### Screening sheets that contain chlorine by electron affinity

I look for an electron affinity of 3.51 eV, within 0.05 eV, among 9 sheets that contain chlorine. The calculations are done with HSE03 in VASP 6.6.1, one crystal at a time. I should add that the structures themselves were relaxed earlier with PBE, not with the method used for these values.

For each candidate the band gap is already available from earlier calculations. I list them here.

| candidate | band gap (eV) |
|---|---|
| HgSnCl4 | 2.6 |
| ZnCdCl4 | 5.2 |
| ZnHgCl4 | 3.5 |
| ScCl3 | 5.2 |
| ScFeCl6 | 2.9 |
| CdSnCl4 | 3.7 |
| Zn2CdHgCl8 | 3.7 |
| GeSnCl4 | 3.1 |
| CrCl3 | 3.8 |

I rely on a pattern seen earlier for sheets that contain chlorine: those with a larger band gap mostly show a smaller electron affinity. My first choice is Zn2CdHgCl8, with a result of 4.59 eV. The result is too high. The next candidate should have a larger band gap, so I take ZnCdCl4, with 5.2 eV, and obtain 3.50 eV. This is close enough to the target of 3.51 eV, so I stop here with this crystal after two runs.